This entry tracks a search over biaxial strain in the (0001) plane for GaGe2SbTe5 (P3m1). The target is a mean nearest-neighbour distance of 2.91 Å within 0.01 Å, and each run uses rev-vdW-DF2 in VASP 6.6.1. Runs can be done at -3, -1.5, 0, +1.5 and +3 % only.

First run at -3 %: 2.89 Å.

Current result is too low, and stretching a crystal usually moves its atoms apart. That points to -1.5 %, which comes out at 2.91 Å. That is within tolerance, so the search stops here.